# Solution: picking one of the point defects in crystals that contain sulfur with a set change in volume per atom

The task is to find, among 11 point defects in crystals that contain sulfur, one with a change in volume per atom of -1.27 % within 0.10 %. Each candidate is calculated in turn with PBE+D3(BJ) in GPAW 26.7.0. For each candidate, earlier calculations provide the distance to the site's neighbours:

| candidate | crystal structure | defect | mean distance to neighbours (Å) |
|---|---|---|---|
| W3SeS5 | Cm | Nb-doped, cell of 27 atoms | 2.4645 |
| Ga4SeS3 | Cm | Hg-doped, cell of 32 atoms | 2.6147 |
| Mo2SeS3 | R3m | Ga-doped, cell of 24 atoms | 2.4557 |
| BiSBr | Pnma | 25% Pb | 2.8802 |
| Al2SeS | P-6m2 | P-doped, −2.25% biaxial strain in the (0001) plane, cell of 32 atoms | 2.3202 |
| TiSnSe2S2 | P2/m | Sb-doped, cell of 24 atoms | 2.6496 |
| SnTeS | P3m1 | 8.33% Ga | 2.8599 |
| In4Te2SeS | P3m1 | P-doped, cell of 32 atoms | 2.5466 |
| Sn4Se7S | Pm | I-doped, cell of 24 atoms | 3.0491 |
| Hf2TeSe2S | P3m1 | 25% Cl | 2.6787 |
| W2Se3S | P-3m1 | 16.7% P | 2.4268 |

For point defects in crystals that contain sulfur, earlier results suggest that a larger distance to the site's neighbours mostly comes with a larger change in volume per atom. The candidates are picked with this in mind. Candidate one, BiSBr with 25% Pb, has a change in volume per atom of 0.15 %. To bring the value down, Sb-doped TiSnSe2S2 is taken next, since its distance to the site's neighbours is smaller (2.6496 Å). The result is 0.17 %. With Sb-doped TiSnSe2S2, the result moved away from the target, which the rule of thumb did not predict. Distance to the site's neighbours is not everything, and the search continues. To bring the value down, Ga-doped Mo2SeS3 is taken next, since its distance to the site's neighbours is smaller (2.4557 Å). The result is 1.11 %. Against the rule of thumb, Ga-doped Mo2SeS3 moved the value away from the target. The distance to the site's neighbours alone does not decide, and the search goes on. To bring the value down, P-doped Al2SeS is taken next, since its distance to the site's neighbours is smaller (2.3202 Å). The result is -1.32 %. This is the crystal that was looked for, so the search ends here.